Band gap as a criterion for choosing among crystals that contain oxygen

The aim is to identify, among 14 crystals that contain oxygen, a crystal with a band gap within 0.2 eV of 2.5 eV. The band gap is obtained with PBE in Quantum ESPRESSO for a single candidate at a time.

For each of the candidates, the formation energy is already known from previous calculations and is shown below.

| candidate | structure | formation energy (eV/atom) |
|---|---|---|
| MgZn2CdO4 | R3m | -1.573 |
| GaBi3O6 | R3 | -1.220 |
| Cs2Al2SO3 | R-3m | -2.192 |
| LuScAlGaO6 | Cm | -2.893 |
| Cu7AgO4 | R-3m | -0.349 |
| Ba3ZrTi2O9 | Cmmm | -3.146 |
| MgZr2O5 | Cmcm | -3.233 |
| Hf3SiGe2O12 | P2 | -2.637 |
| BaSrHfTiO6 | Pmm2 | -3.207 |
| CaRhSO2 | P4/mmm | -1.083 |
| RbKBi2O4 | C2 | -1.350 |
| La2CuO4 | I4/mmm | -2.620 |
| MgGeO2 | P2_1/m | -1.728 |
| WO3 | P1 | -2.120 |

Within crystals that contain oxygen, earlier calculations show that a smaller band gap mostly accompanies a higher formation energy. Candidates are chosen with this in mind.

Starting with Ba3ZrTi2O9, one obtains a band gap of 2.0 eV. A lower formation energy is called for, as the last value was too low. For MgZr2O5, with a formation energy of -3.233 eV/atom, the calculation gives 4.3 eV. The value lies above the target. The search therefore turns to BaSrHfTiO6, whose formation energy of -3.207 eV/atom is higher, and obtains 2.5 eV. This value agrees with the target of 2.5 eV within the tolerance, so this crystal is the one sought.